## Tuning the pressure of ZnS (wurtzite) by uniaxial strain along z

Calculations with PBEsol in the unnamed plane-wave code were used to determine the uniaxial strain along z for which ZnS (wurtzite) reaches a pressure of -1.0 GPa, within 0.1 GPa. The available runs are restricted to +1.2, +1.8, +2.4 and +3 %, and intermediate settings were not computed.

A first calculation at +3 % yields -2.2 GPa. It is known that stretching a crystal lowers the pressure in it. As the value so far is too low, the search turned to +2.4 %, where the result was -1.8 GPa. The last two runs, joined by a straight line, suggest roughly +1.20 %, and the nearest setting we could use, +1.2 %, yields -0.9 GPa. The target, -1.0 GPa, is thus reached within the tolerance after three runs, and the search ends.